Searching crystals that contain boron for a target formation energy

The task: find one of 12 crystals that contain boron whose formation energy is -0.459 eV/atom, within 0.030 eV/atom. We calculate candidates one by one with r2SCAN in VASP. For all candidates the mean atomic mass is known in advance. Here it is:

```
candidate   structure  mean atomic mass (u)
AlAg2BSe4         I-4                  71.2
Sc2Si2B        I4/mmm                  31.4
MgAlB4           Immm                  15.8
InB4Sb4P          I-4                  67.6
Ga2B2Sb3As         Pm                  75.2
GaB2Sb3          Imm2                  76.1
Mo6BC3           Amm2                  62.3
Al5BP6           P3m1                  27.6
YB2C2          P4/mbm                  26.9
VMn3Al2B4          Cm                  31.3
Ga2B3As5          R3m                  54.6
CoNi2B3          Amm2                  34.8
```

We draw on earlier results for crystals that contain boron. In these, a higher mean atomic mass mostly means a higher formation energy. That steers the choice.

The search begins with Ga2B3As5, at a formation energy of -0.030 eV/atom. Too high. YB2C2 has a lower mean atomic mass, 26.9 u. Its result is -0.590 eV/atom. We draw a straight line through the last two points. It predicts the target near a mean atomic mass of 33.4 u. The closest remaining candidate is CoNi2B3 (34.8 u). Its result is -0.263 eV/atom. The linear estimate gives a mean atomic mass of about 30.1 u. Of the crystals left, VMn3Al2B4 lies nearest, at 31.3 u. We get -0.426 eV/atom. This is too high. So we pick a crystal with a lower mean atomic mass: Al5BP6, with 27.6 u. It gives -0.544 eV/atom. We stop the search after five runs. The results and the rule behind the search say that the wanted crystal should have a mean atomic mass between 27.6 u and 31.3 u. None of the untried candidates lies there. Among the crystals tried, VMn3Al2B4 comes closest, at -0.426 eV/atom.